This memo tracks a search through 11 crystals that contain indium for a band gap of 3.68 eV, within 0.10 eV. Each candidate is run separately with vdW-DF-C09 in SIESTA 5.4.2. Before these calculations, the structures were relaxed with a different method, PBEsol.

We already have the mean atomic mass for all candidates, as shown in the table.

| candidate | mean atomic mass (u) |
|---|---|
| In4Ni3Cu3Ag2 (P3m1) | 86.8 |
| LiInCuAu (F-43m) | 95.6 |
| Na2ScInF6 (Fm-3m) | 32.0 |
| In2O3 (Pbcn) | 55.5 |
| In4As3N (Pm-3m) | 87.3 |
| Rb2ScInF6 (Fm-3m) | 44.5 |
| InCuSe2 (R-3m) | 84.1 |
| Al3In5AsP7 (Cm) | 59.2 |
| In2Fe3 (R-3m) | 79.4 |
| NbInC2 (P6_3mc) | 57.9 |
| ScInTl2F6 (Fm-3m) | 68.3 |

Earlier work on crystals that contain indium gives a useful rule of thumb: higher mean atomic mass, mostly smaller band gap. That is what steers the next pick.

Starting with ScInTl2F6, we get a band gap of 1.85 eV. The result is below target, so a lower mean atomic mass is called for. Rb2ScInF6 has 44.5 u and comes out at 3.75 eV. The search is done, since this crystal is the match. Total: two runs.